InTe (rock salt): the pressure that gives the wanted phonon-limited resistivity at 300 K

The pressure at which the phonon-limited resistivity at 300 K of InTe (rock salt) reaches 25.2 μΩ cm, within 0.7 μΩ cm, is sought by calculations with r2SCAN in the unnamed plane-wave code. Calculations are available for 0, 2, 4, 6 and 8 GPa only.

The first calculation, at 2 GPa, results in 18.7 μΩ cm. Too low a value is obtained, so a second run is made at 6 GPa to establish the direction. The result is 12.8 μΩ cm.

The last step went the wrong way, so 0 GPa, on the other side, is tried next. It gives 24.8 μΩ cm. This is within the tolerance, and the search is ended.

All runs described above are listed below in the order in which they were made.

\begin{tabular}{lr}
\hline
pressure (GPa) & resistivity from phonons at 300 K (μΩ cm) \\
\hline
2 & 18.7 \\
6 & 12.8 \\
0 & 24.8 \\
\hline
\end{tabular}